The task is to find the pressure at which the lattice parameter a of ScAuSn (half-Heusler) reaches 6.4005 Å, within 0.0020 Å. We answer it with PBEsol calculations in VASP. Here the available settings are 0, 0.5, 1 and 1.5 GPa, and results exist for no others.

A first calculation at 0 GPa yields 6.4201 Å. We know that pressure usually shortens the lattice parameters. With the value so far too high, this tells us to continue with 1 GPa, and that run yields 6.3999 Å. The result agrees with 6.4005 Å to within the tolerance, and no further runs are needed. By interpolation between the runs, the exact target of 6.4005 Å corresponds to about 0.970 GPa.